Goal: find, among 13 crystals of three elements, a crystal with a Debye temperature of 437.79 K, within 20.00 K. We run r2SCAN in VASP on one candidate at a time. We start from the mean atomic mass of each candidate, which is already known:

| candidate | mean atomic mass (u) |
|---|---|
| Mg2TeS (R3m) | 52.1 |
| TlBiO3 (cubic perovskite) | 92.3 |
| Si2GeSn (P-4m2) | 61.9 |
| HgCdTe2 (P4/mmm) | 142.1 |
| B4As3P (P-43m) | 37.4 |
| TlAgS2 (I-42d) | 94.1 |
| ZrSiS4 (I4_1/amd) | 41.3 |
| TiSF2 (P4/mmm) | 29.5 |
| ScGaO3 (R3c) | 32.5 |
| Al2InSb3 (Imm2) | 89.0 |
| Y2AlN3 (Immm) | 41.1 |
| Cd4Se3S (P-43m) | 89.8 |
| Zr3HfN4 (Pm-3m) | 63.5 |

So to pick the next candidate, we lean on what earlier results show for crystals of three elements: those with a higher mean atomic mass mostly have a lower Debye temperature.

Our first calculation is for TiSF2, and it gives 569.67 K.

Since the result is above the target, we pick Mg2TeS with its higher mean atomic mass of 52.1 u. That gives 257.88 K.

A linear estimate from the last two runs points to a mean atomic mass of around 39.1 u. So next is B4As3P, at 37.4 u, and the result is 767.39 K.

The linear estimate from the last two results says mean atomic mass should be about 46.9 u. We take ZrSiS4, with 41.3 u, the closest left, and get 441.59 K.

This one meets the target of 437.79 K within the tolerance, which makes it the crystal we were after.